Matching a set band gap among crystals that contain gallium

Target: a band gap of 3.526 eV, within 0.100 eV, among 10 crystals that contain gallium. Candidates are run one by one with revPBE in Quantum ESPRESSO 7.5. Structural relaxation used a different method, PBEsol.

The table gives the known mean atomic mass for every candidate.

```
candidate	structure	mean atomic mass (u)
Ga2AsN	P-4m2	57.09
GaAs	zinc blende	72.32
GaIn5N6	P3m1	60.66
Ga2Si2O7	C2/c	27.96
GaInN2	P3m1	53.14
Al5GaN6	P3m1	24.06
La2Al3Ga3Pd4	P6/mmm	82.80
AlGa2As2P	Pm	57.87
GaGeN2	P6_3/mmc	42.59
CsGaRe2O6	P4/mmm	67.10
```

The choice is guided by earlier results for crystals that contain gallium: where the mean atomic mass is higher, the band gap is mostly smaller.

CsGaRe2O6 is run first and yields 0.000 eV. That is too low, so a crystal with a lower mean atomic mass is next: Al5GaN6, at 24.06 u. It gives 3.530 eV. With this result the search is complete: this crystal meets 3.526 eV.